## Target minimum direct gap for Ba2TiSnO6 (P4/mmm): a search over the strain along [001] under uniaxial stress

To find the strain along [001] under uniaxial stress for which the minimum direct gap of Ba2TiSnO6 (P4/mmm) is 3.230 eV (within 0.004 eV), I ran a series of r2SCAN calculations in VASP. Only -1, 0, +1 and +2 % can be used as settings.

Starting at 0 %, I obtain 3.258 eV. The first result exceeds the target. To find out which way to go, I made a second run at -1 % and obtained 3.287 eV.

A straight line through the last two runs reaches the target at about +1.0 %. The nearest available setting is +1 %, which gives 3.230 eV. This is within the tolerance of the target, so I stopped the search here.